### Which of the germanium vacancies has the defect formation energy we want

So we have 9 germanium vacancies to pick from. Target defect formation energy: 6.6 eV, tolerance 0.2 eV. Calculations are PBEsol in the unnamed plane-wave code, one crystal at a time.

Each candidate has a known outward shift of the neighbours from earlier calculations. They are listed below.

| candidate | crystal structure | defect | mean outward shift of neighbours (Å) |
|---|---|---|---|
| GeC | P3m1 | Ge vacancy (site 3 of 5), cell of 29 atoms | 0.203 |
| BaSrRh4Ge4 | C2/m | Ge vacancy (site 2 of 2), cell of 29 atoms | 0.020 |
| ZnNi2Ge | Heusler | Ge vacancy, cell of 31 atoms | 0.055 |
| Ti3GeO8 | C2/m | Ge vacancy, cell of 47 atoms | 0.188 |
| GeC3 | P-4m2 | Ge vacancy, cell of 31 atoms | −0.239 |
| GeSb2Te4 | R-3m | Ge vacancy, cell of 27 atoms | −0.081 |
| Ag2GeO3 | Pmmn | Ge vacancy, cell of 23 atoms | 0.348 |
| Si2Ge | P-3m1 | Ge vacancy, −1.2% biaxial strain in the (0001) plane, cell of 53 atoms | −0.319 |
| SiGeSnN4 | Cm | Ge vacancy (6-fold site), cell of 27 atoms | 0.089 |

For germanium vacancies, a larger outward shift of the neighbours mostly goes with a higher defect formation energy. That is what earlier results show. So it guides our choice.

Let's begin with the Ge vacancy in GeC. We get 7.7 eV.

That's above the target. We go for a smaller outward shift of the neighbours: the Ge vacancy in SiGeSnN4, with 0.089 Å. Result: 6.5 eV.

Good. This is the crystal we wanted.